Reaching a set Fermi velocity in MoN (NiAs type) by varying the strain along [0001] under uniaxial stress

Goal: find the strain along [0001] under uniaxial stress at which MoN (NiAs type) has a Fermi velocity of 6.95 ×10⁵ m/s (±0.01 ×10⁵ m/s). All runs used PBEsol in VASP 6.6.1. Runs are only available at 0, +0.75, +1.5 and +2.25 %.

First run at 0 %, result 7.08 ×10⁵ m/s.

The value from the first run, at the edge of the available settings, is too high. That leaves one direction only, and +0.75 % gives 7.03 ×10⁵ m/s.

A straight line through the last two runs reaches the target at about +1.95 %. The nearest available setting is +2.25 %, which gives 6.85 ×10⁵ m/s.

The last two runs, joined by a straight line, put the target near +1.42 %. The closest available, +1.5 %, gives 6.95 ×10⁵ m/s.

Close enough to 6.95 ×10⁵ m/s, so that ends the search after four runs.